**Target basal-plane Drude plasma energy of LaAl2Ge2 (P-3m1) via control of strain along [0001] under uniaxial stress**

Target: basal-plane Drude plasma energy of LaAl2Ge2 (P-3m1) equal to 5.156 eV, tolerance 0.006 eV. Variable: strain along [0001] under uniaxial stress. Method: PBEsol. Program: VASP 6.6.1. Runs are available only at the following settings: -2, -1, 0, +1 and +2 %.

The first run is made at 0 % and gives 5.200 eV. This is above the target. One run does not show in which direction to move, so a second run is made at -2 %. It gives 5.239 eV. A straight line through the last two runs reaches the target at about +2.3 %. The nearest available setting is +2 %, which gives 5.110 eV. From a linear estimate the target lies at about +0.6 %. At +1 %, the nearest available setting, the value is 5.156 eV. The tolerance is met. No further runs are made.